Which of 14 crystals of space group P-3m1 has a minimum direct gap of 1.510 eV, within 0.060 eV? The minimum direct gap is calculated with r2SCAN in GPAW 26.7.0, one candidate at a time. Before these calculations, the structures had been relaxed with another method, PBE+D3(BJ). The following table gives the known mean atomic mass of every candidate.

\begin{tabular}{lr}
\hline
candidate & mean atomic mass (u) \\
\hline
MgB2Br8 & 62 \\
MoTeSe & 101 \\
WSeS & 98 \\
Hf3Se2S4 & 91 \\
WMoS4 & 68 \\
MgB2Cl8 & 30 \\
GaInSeS & 74 \\
Al2SeS & 41 \\
HfSnSe4 & 102 \\
Hf2Se3S & 104 \\
HfSnS4 & 71 \\
MgB2I8 & 96 \\
WTeSe & 130 \\
ZrSnS4 & 56 \\
\hline
\end{tabular}

To choose among the candidates, we use what earlier results for crystals of space group P-3m1 show: a higher mean atomic mass mostly comes with a smaller minimum direct gap.

For WSeS, the first candidate, the calculated minimum direct gap is 1.839 eV.

Since the result lies above the target, we turn to a crystal with a higher mean atomic mass. This is Hf2Se3S, at 104 u, and it gives 1.513 eV.

With this result the search is complete, and this is the crystal that was looked for.